We want to find the biaxial strain in its plane at which the electron affinity of InSe (single layer) reaches 3.475 eV, within 0.006 eV. We answer this with calculations using HSE06@PBE in GPAW. The structures used here come from an earlier relaxation with LDA. The runs are limited to 0, +1, +2 and +3 %.

The first result, at 0 %, is 3.358 eV. The search started at one end of the range, and the result was too low. That leaves only the settings on one side. I chose +1 % for the next run. The result was 3.399 eV. Fitting a straight line to the last two runs, we expect the target at about +2.9 %. We run at +3 %, as close as we can get. The result is 3.477 eV. This result is within the tolerance. The search took three runs in total.